Finding a suitable band gap among crystals that contain cadmium

Among 9 crystals that contain cadmium, we search for one whose band gap equals 1.585 eV to within 0.070 eV. Each candidate is calculated in turn with PBE+D3 in GPAW. The crystal structures entering these calculations had been relaxed with LDA in a prior step. The following table gives the mean atomic mass, already available for all candidates.

| candidate | structure | mean atomic mass (u) |
|---|---|---|
| ZnCdTeSe | Pmm2 | 96.09 |
| CdSnTeSe | Pmm2 | 109.42 |
| BeCdTeSe | Pmm2 | 82.00 |
| CdHgTeSe | Pmm2 | 129.89 |
| Mg2Cd2SeS3 | Pmm2 | 56.07 |
| Zn2Cd2SeS3 | Pmm2 | 66.34 |
| Be2Cd2SeS3 | Pmm2 | 52.25 |
| Zn5CdTeSe3S2 | Cm | 72.33 |
| Zn5CdSe3S3 | Cm | 64.37 |

Within crystals that contain cadmium, earlier results link a higher mean atomic mass to a smaller band gap in most cases, which offers a guide for the search. We begin with BeCdTeSe, for which the calculation gives 1.157 eV. That falls short of the target, which points to a lower mean atomic mass. The next candidate is Zn5CdSe3S3 (64.37 u), and it yields 1.255 eV. As the value is too low, the next candidate should have a lower mean atomic mass. For Be2Cd2SeS3, with 52.25 u, the calculation gives 1.633 eV. That crystal meets the target within the tolerance, so the search concludes here, having taken three runs.